The aim is to find the pressure at which the volume per atom of AlBN2 (P-3m1) reaches 11.6 Å³, within 0.1 Å³. Calculations with PBE+D3(BJ) in GPAW 26.7.0 are used to answer this. Only the settings 0, 1.5, 3, 4.5 and 6 GPa were available for the runs.

The first run, at 0 GPa, gives 12.2 Å³. At this point the result is too high. It is known that pressure lowers the volume per atom. This points the search toward 3 GPa, where the value is 11.2 Å³. A linear estimate from the last two results places the target near 1.8 GPa, so the next run is at 1.5 GPa, the closest available setting. It yields 11.6 Å³. The result lies within the tolerance, and the search is complete after three runs.